Calculations with r2SCAN, run in VASP 6.6.1, can tell us at which biaxial strain in the (001) plane the volume per atom of TaNbAsP (Pmm2) comes to 16.473 Å³, within a tolerance of 0.030 Å³. Only the following settings can be computed: -1.5, -0.75, 0, +0.75 and +1.5 %.

Starting at 0 %, the calculation returns 16.653 Å³. The value so far is too high. Since stretching a crystal usually gives it more volume, the next setting to try is -1.5 %, on the side this points to. It gives 16.392 Å³.

The last two points, joined by a straight line, suggest about -1.03 %. So the next run is at -0.75 %, the nearest setting, with a result of 16.519 Å³. No available setting hits the target. The neighbouring settings -1.5 % and -0.75 % bracket 16.473 Å³, yet both results miss it by more than the tolerance allows. The nearest is -0.75 %, which gives 16.519 Å³, and a linear estimate between them places the target at roughly -1.02 %.